I looked for the biaxial strain in the (001) plane at which the mean nearest-neighbour distance of HfTi2GeO8 (P2) hits 1.914 Å (tolerance 0.001 Å), using CHGNet 0.3.0+D3(BJ) in the chgnet package. Runs are only available at -1.2, 0, +1.2 and +2.4 %.

First run at +1.2 %, result 1.933 Å.

The value is too high, and since stretching a crystal usually moves its atoms apart, the next run uses -1.2 %. It gives 1.914 Å.

This is within the tolerance, and the search is done.